The target was a maximum zone-centre phonon frequency without LO shift of 374.0 cm⁻¹, within 8.0 cm⁻¹, among 8 crystals of space group Ccce. Each candidate was calculated separately with PET-OMat-S in UPET 0.3.1.

The following table gives the volume per atom of the candidates, as found in earlier calculations.

| candidate | volume per atom (Å³) |
|---|---|
| CuSn4 | 25.024 |
| PdSb4 | 25.385 |
| Al4Pt | 17.847 |
| Mg4Pd | 22.363 |
| Al4Pd | 17.667 |
| Al4Cu | 16.945 |
| AuSi4 | 16.447 |
| In4Ni | 23.324 |

For crystals of space group Ccce, earlier results showed that the maximum zone-centre phonon frequency without LO shift was mostly lower where the volume per atom was larger. The search made use of this. The first candidate, Al4Pt, gave a maximum zone-centre phonon frequency without LO shift of 338.8 cm⁻¹. This was too low, so a crystal with a smaller volume per atom came next: AuSi4, with 16.447 Å³. It gave 369.9 cm⁻¹. The result matched the target of 374.0 cm⁻¹ within the tolerance, so this crystal was the one sought.